Calculations with PBE, run in CP2K 2026.2, are used here to find which of 12 crystals of space group R3m has an effective hole mass of 0.30 mₑ, within a tolerance of 0.04 mₑ, testing one candidate at a time.

Previous calculations have established the minimum direct gap of every candidate. These values are collected in the following table.

```
candidate	minimum direct gap (eV)
LiGaS2	1.6
CaZnAsI	1.1
ScAlAs2	1.7
Al2Ga3As4P	0.8
ZrSi7C8	1.0
ZrSi2GeO8	3.8
ScAl2In2N5	1.2
Al5Sb2P3	0.4
ZrAlIn2BO6	2.5
Al2SbP	0.3
Sc2AlIn2N5	1.6
Zn2Cd2HgS5	0.6
```

The choice of candidates is guided by what earlier results show for crystals of space group R3m: a larger minimum direct gap usually comes with a larger effective hole mass.

1. For ZrSi7C8, tried first, the effective hole mass is 1.02 mₑ.
2. To bring the value down toward the target, we take Al2SbP, with a smaller minimum direct gap of 0.3 eV. Its result is 0.22 mₑ.
3. Joining the last two results with a straight line points to a minimum direct gap near 0.4 eV. The closest remaining candidate is Al5Sb2P3, at 0.4 eV, which yields 0.29 mₑ.

This is close enough to the target of 0.30 mₑ, so this crystal is the one the search was looking for, found after three runs.